## A search among crystals that contain lithium for a chosen band gap

The task is to identify, from 12 crystals that contain lithium, a crystal whose band gap equals 3.68 eV within 0.10 eV. I proceed candidate by candidate, calculating the band gap with PBEsol+D3 in SIESTA 5.4.2.

From earlier calculations, the mean nearest-neighbour distance of each candidate is already known. I list these values in the following table.

| candidate | structure | mean nearest-neighbour distance (Å) |
|---|---|---|
| BaLi2MgAs2O8 | P-3 | 1.8598 |
| LiZnP | half-Heusler | 2.4425 |
| Li4NF | I4_1/a | 1.9127 |
| BaLi2MgP2O8 | P-3 | 1.7415 |
| Li2CuAgS2 | P-4m2 | 2.4344 |
| LiInS2 | R-3m | 2.6255 |
| LiBiO3 | R-3c | 1.9426 |
| Li6HS2I | C2 | 2.1664 |
| LiIO3 | P6_3 | 1.9355 |
| Na2Li2I2O | I4/mmm | 2.2802 |
| LiO | P-62m | 1.7668 |
| LiAgS | P4_2/mmc | 2.5525 |

In earlier results for crystals that contain lithium, the mean nearest-neighbour distance and the band gap have mostly moved in opposite directions, a larger mean nearest-neighbour distance going with a smaller band gap. I follow this trend in picking the next candidate.

The search starts with LiAgS. Its band gap is 0.39 eV. As the value is too low, I went on to Li4NF, whose mean nearest-neighbour distance of 1.9127 Å is smaller. The calculation gives 2.21 eV. Since the value falls short of the target, the next candidate should have a smaller mean nearest-neighbour distance. I chose BaLi2MgP2O8 (1.7415 Å) and obtained 5.93 eV. From the last two results, a linear estimate gives a mean nearest-neighbour distance of about 1.8450 Å for the target. The candidate left with the closest mean nearest-neighbour distance is BaLi2MgAs2O8 (1.8598 Å), and it gives 3.65 eV. This is the crystal I was looking for, so the search ends here, after four runs.